# Screening crystals of four elements for a chosen minimum direct gap

Among 10 crystals of four elements, I want the one whose minimum direct gap comes to 1.9 eV within 0.1 eV. The minimum direct gap is calculated with PBE in VASP, candidate by candidate. Earlier calculations give the following formation energy for the candidates:

```
candidate,structure,formation energy (eV/atom)
Li3Cu3AsN,Pmmm,0.0404
Hf2Ga2InN5,R-3m,-0.6498
Zn5BeTeS5,P3m1,-0.7345
La2ScInO6,R3,-3.0094
BaCaSn2O6,Imm2,-2.1680
AlGa3As2P2,Amm2,-0.4175
Li2AlGaO4,C222_1,-2.3865
ZnCdSiO4,Pmma,-1.6790
ZnCdSeS,Pmm2,-0.6691
Al4In4SbAs7,Pm,-0.3096
```

In earlier results for crystals of four elements, formation energies and minimum direct gaps mostly move in opposite directions, a higher formation energy with a smaller minimum direct gap. That guides which candidate I try.

For Zn5BeTeS5, the first candidate, the minimum direct gap is 1.1 eV. That is below the target. I move to a lower formation energy and take ZnCdSiO4 (-1.6790 eV/atom), which gives 1.1 eV. Since the value is too low, I pick Li2AlGaO4, whose formation energy is lower at -2.3865 eV/atom. Result: 3.8 eV. A straight line through the last two results puts the target at a formation energy of about -1.8886 eV/atom. Of the candidates left, BaCaSn2O6 is nearest (-2.1680 eV/atom), and it gives 1.5 eV. No match found. I made four runs in total. The data so far and the search rule suggest the crystal should have a formation energy from -2.3865 eV/atom to -2.1680 eV/atom, but every candidate left untried falls outside that range. The closest was BaCaSn2O6 (1.5 eV).